**Tuning the lattice parameter a of CsBr (CsCl type) by pressure**

The task is to locate the pressure at which CsBr (CsCl type) reaches a lattice parameter a of 3.9940 Å, with a tolerance of 0.0200 Å. Calculations were done with PET-MAD-S 1.6 in UPET 0.3.1. Runs are available only at 0, 1.5, 3 and 6 GPa.

Starting at 0 GPa yields 4.3245 Å. The value so far is too high. Since pressure usually shortens the lattice parameters, the next run moves to 1.5 GPa, which gives 4.1993 Å. A straight line through the last two runs reaches the target at about 4.0 GPa. The nearest available setting is 3 GPa, which gives 4.1221 Å. On a linear estimate the target lies at about 5.5 GPa. Running at the nearest available setting, 6 GPa, yields 4.0048 Å. With 4.0048 Å at 6 GPa, the target is reached in four runs.

Below is the complete list of runs, kept in the order they were performed.

| pressure (GPa) | a (Å) |
|---|---|
| 0 | 4.3245 |
| 1.5 | 4.1993 |
| 3 | 4.1221 |
| 6 | 4.0048 |